A target band gap among crystals of two elements

Among 8 crystals of two elements, I searched for one whose band gap is 2.100 eV to within 0.080 eV. Each candidate was calculated separately with MS-B86bl in VASP. I took the structures from an earlier relaxation at the r2SCAN+D3(BJ) level. The table below lists the mean atomic mass of each candidate, which was already known.

| candidate | mean atomic mass (u) |
|---|---|
| Se2C (Cmce) | 56.7 |
| Bi3Se4 (R-3m) | 134.7 |
| Ga2S3 (R-3m) | 47.1 |
| GaS (P6_3/mmc) | 50.9 |
| Te2C (Cmce) | 89.1 |
| SiS (Cmc2_1) | 30.1 |
| CO2 (Cmce) | 14.7 |
| TaSe2 (R3m) | 113.0 |

Earlier results for crystals of two elements link the two properties: a higher mean atomic mass mostly means a smaller band gap. I pick the candidate accordingly.

My first calculation was for TaSe2. It gave 0.000 eV. Since the value falls short of the target, I took Se2C, whose mean atomic mass is lower at 56.7 u. The result was 2.078 eV. This is the crystal the search was meant to find, and no further candidates need checking.